Here the goal is a band gap of 1.6 eV, to within 0.1 eV, and the candidates are 12 crystals that contain aluminium. Using revTPSS in VASP 6.6.1, we calculate them one at a time. From previous calculations, the candidates have these values of mean nearest-neighbour distance:

| candidate | mean nearest-neighbour distance (Å) |
|---|---|
| Al2W (antifluorite) | 2.6209 |
| GaAl3N4 (P-43m) | 1.9048 |
| Sc4AlGaN6 (Cmmm) | 2.1356 |
| Ca2NbAlO6 (Fm-3m) | 2.0582 |
| ScAlN2 (P-4m2) | 1.9765 |
| Sc2AlN3 (P-3m1) | 2.1703 |
| Al4NiPtRu2 (R-3m) | 2.5154 |
| AlGaIn2P4 (I-4) | 2.4184 |
| Al5As4P (R3m) | 2.4328 |
| Al2In3BN6 (Cm) | 1.8539 |
| Al2O3 (R3m) | 1.8725 |
| TiTaAlMo (F-43m) | 2.7551 |

Among crystals that contain aluminium, a larger mean nearest-neighbour distance has mostly gone together with a smaller band gap in earlier results. That helps decide which candidate to try.

Our first calculation, for Ca2NbAlO6, gives 2.9 eV. The result is above the target, so we turn to a crystal with a larger mean nearest-neighbour distance, namely AlGaIn2P4 (2.4184 Å), which gives 1.6 eV. This crystal fits the target of 1.6 eV, and the search ends here.